This search targets a mean nearest-neighbour distance of 2.248 Å (within 0.004 Å) for Ba2NbBiO6 (P4/mmm) by varying the pressure. All runs use PW91 in SIESTA 5.4.2. Calculations were feasible at 0, 4, 8, 12 and 16 GPa and at no other setting.

My first run, at 0 GPa, gives 2.278 Å. At this point my result was too high. It is known that pressure usually brings the atoms closer together, so the next setting I chose was 4 GPa, and it yielded 2.258 Å. Moving on in the same direction to 12 GPa, since the last step fell short, I find 2.224 Å. A straight line through the last two runs reaches the target at about 6.4 GPa. The nearest available setting is 8 GPa, which gives 2.240 Å. The search ended without a match. Between the adjacent settings 4 GPa and 8 GPa, the result passes through 2.248 Å, but neither run falls within the tolerance. Of the two, 8 GPa comes closest with 2.240 Å. Interpolating linearly, I estimate that the target corresponds to about 6.2 GPa.